## Screening crystals of space group P6_3/mmc for a target volume per atom

The aim is to find, among 10 crystals of space group P6_3/mmc, a crystal whose volume per atom is 16.1 Å³ to within 0.3 Å³. Candidates are calculated one after another using MACE-MPA-0 in MACE 0.3.16. The table below gives the known mean atomic mass for every candidate.

| candidate | mean atomic mass (u) |
|---|---|
| Nb2InC | 78.2 |
| LaZnNi2 | 80.4 |
| BaGeO3 | 51.6 |
| ZrZn3 | 71.8 |
| TiAl3C3 | 23.5 |
| MoAs | 85.4 |
| MoN | 55.0 |
| Zn4AlInO7 | 39.6 |
| CrMoN2 | 44.0 |
| MgReN2 | 59.6 |

The selection is guided by a trend seen in earlier results for crystals of space group P6_3/mmc: those with a higher mean atomic mass tend to have a larger volume per atom. The search starts with CrMoN2, and the result is 9.3 Å³. The result is too low, so a crystal with a higher mean atomic mass is taken next: MoAs, with a mean atomic mass of 85.4 u. It gives 16.0 Å³. Since the value is sufficiently close to the target of 16.1 Å³, this is the crystal that was being looked for. The search required two runs.